Calculations with PET-OMat-S in UPET are used to find the strain along [001] under uniaxial stress at which the volume per atom of BaSrTi2O6 (P4/mmm) equals 12.716 Å³ to within 0.009 Å³. No settings other than -1.5, -0.75, 0, +0.75 and +1.5 % can be run.

A first run at +1.5 % gives a value of 12.783 Å³. The result so far is too high, and stretching a crystal usually gives it more volume. On that basis the search continues with 0 %, which returns 12.687 Å³.

A straight line through the two latest points meets the target near +0.45 %, so +0.75 % is chosen. Result: 12.734 Å³. Outcome: no setting found. The results for the neighbouring settings 0 % and +0.75 % enclose the target, 12.716 Å³, but each lies outside the tolerance. Of the two, +0.75 % comes closest with 12.734 Å³, and interpolating linearly gives the target at roughly +0.46 %.